**Locating the biaxial strain in the (001) plane at which Fe8Co7Ni (P4/mmm) attains a target in-plane stress**

For Fe8Co7Ni (P4/mmm), the biaxial strain in the (001) plane required for an in-plane stress of 2.25 GPa within 0.20 GPa is located by successive PBE runs in VASP 6.6.1. Calculations are available only at the following settings: -1, -0.5, +0.5 and +1 %.

At -1 %, the initial calculation yields -1.97 GPa. It is known that more stretching needs more tensile stress. As the value so far is too low, the search moves to -0.5 %, which gives -1.04 GPa.

The linear estimate is +1.27 %. The nearest setting, +1 %, is calculated next and gives 2.20 GPa. With this result inside the tolerance, the search concludes after three runs.